We want to find, among 12 films that contain tin, a crystal with a surface energy of 0.64 J/m², allowing 0.04 J/m² either way. The surface energy is calculated for one candidate after another with PET-MAD-S 1.6 in UPET 0.3.1.

Before we start, it helps to look at the mean nearest-neighbour distance of each candidate, which is known from earlier calculations.

\begin{tabular}{lrrr}
\hline
candidate & crystal structure & film & mean nearest-neighbour distance (Å) \\
\hline
Cs2SnI6(111) & Fm-3m & 6.7 Å & 3.1216 \\
Sn2SeS(100) & Pmn2\_1 & 4.1 Å & 2.6306 \\
CuAuSn2(10-10) & P-3m1 & 3.7 Å & 2.6489 \\
Zr2SnC(11-20) & P6\_3/mmc & 5.1 Å & 2.4031 \\
Sr2TiSnO6(100) & I4/m & 8.5 Å & 2.0391 \\
Li2SnO3(100) & Cmc2\_1 & 15.1 Å & 1.9193 \\
Mg2PtSn(0001) & P6\_3/mmc & 16.9 Å & 2.7206 \\
LiAg2Sn(110) & Heusler & 4.6 Å & 2.7808 \\
Cu3Sn(0001) & P6\_3/mmc & 6.3 Å & 2.6059 \\
YSn3(111) & Cu3Au type & 13.4 Å & 3.1543 \\
GeSn5C4(11-20) & R3m & 7.5 Å & 2.1750 \\
SnPb4Se5(11-20) & R-3m & 4.4 Å & 2.7995 \\
\hline
\end{tabular}

For films that contain tin, earlier results suggest that a larger mean nearest-neighbour distance usually goes with a lower surface energy. This helps us decide which candidate to try.

We start with SnPb4Se5(11-20). The calculation gives 0.21 J/m². Since the value falls short, we look for a smaller mean nearest-neighbour distance. Zr2SnC(11-20) has 2.4031 Å, and its result is 2.04 J/m². If the mean nearest-neighbour distance and the result were linked by a straight line, the target would sit at about 2.7064 Å. We choose Mg2PtSn(0001), whose mean nearest-neighbour distance of 2.7206 Å is closest, and get 1.08 J/m². A linear estimate from the last two results suggests a mean nearest-neighbour distance of about 2.8661 Å. Among the crystals still left, LiAg2Sn(110) is nearest, at 2.7808 Å. Its result is 0.64 J/m². This is within the tolerance of the target, so this crystal is the one we were looking for.